For AlGa2As3 (Imm2), which biaxial strain in the (001) plane gives a strain normal to the plane of 1.4 % within 0.3 %? Calculations with CHGNet 0.3.0 in the chgnet package decide. Runs can be made only at -1.6, -0.8, +0.8 and +1.6 %.

At +0.8 %, the first run gives -1.4 %. Result so far: too low. Known relation: a crystal that is stretched in a plane usually gets thinner across it. Next setting accordingly: -1.6 %. Value: 2.7 %. Estimate (straight line, last two runs): -0.84 %. Available setting closest to it: -0.8 %, with 1.5 %. That meets the target of 1.4 % within the tolerance, so no further run is needed.